Goal: find the strain along [100] under uniaxial stress at which the volume per atom of Ti3PtSi4 (P2_1/m) reaches 15.001 Å³, within 0.008 Å³. Calculations with PBE in VASP. Only -1.2, 0, +1.2 and +2.4 % are open for calculation.

First run at +2.4 % gives 15.101 Å³. Current result: too high. Because stretching a crystal usually gives it more volume, 0 % is the setting to try next. The run gives 15.001 Å³. That meets the target of 15.001 Å³ within tolerance. Search closed after two runs.